The band gap of CdAs2O6 (P-31m) as a function of pressure

Using PBEsol in Quantum ESPRESSO, we search for the pressure that gives CdAs2O6 (P-31m) a band gap of 2.051 eV, within 0.010 eV. Only the settings 0, 1.5, 3 and 6 GPa were available for the calculations.

The search begins at 0 GPa, with a result of 1.989 eV.

Our first run used the outermost setting there is, and the value it gave is too low. That leaves just one side to explore, so we move on to 1.5 GPa, which yields 2.055 eV. With this result inside the tolerance, we can stop the search.